Question: which of the 11 crystals with the half-Heusler structure reaches a lattice parameter a of 5.80 Å, within 0.04 Å? It is answered by calculating one candidate at a time with PET-OMat-S in UPET. Each candidate's mean atomic mass is listed here:

```
candidate,mean atomic mass (u)
LiZnAs,49
GaInPt,127
TaAlPt,134
LiZnN,29
GaCuSi,54
TiCoP,46
MnCoAs,63
ScPtSb,121
LiZnP,34
CePtBi,181
TaIrSi,134
```

Among crystals with the half-Heusler structure, a higher mean atomic mass has mostly gone with a larger lattice parameter a in earlier results, so the search uses this as a guide.

Candidate one, LiZnP, has a lattice parameter a of 5.75 Å.

The result lies below the target, so TiCoP, whose mean atomic mass is higher at 46 u, is tried. It gives 5.45 Å.

The rule of thumb fails for TiCoP, whose result moved away from the target. Since mean atomic mass does not settle it alone, the search goes on. To bring the value up, GaCuSi is taken next, since its mean atomic mass is higher (54 u). The result is 5.79 Å.

Here the crystal meets the target of 5.80 Å, and no further candidates need checking.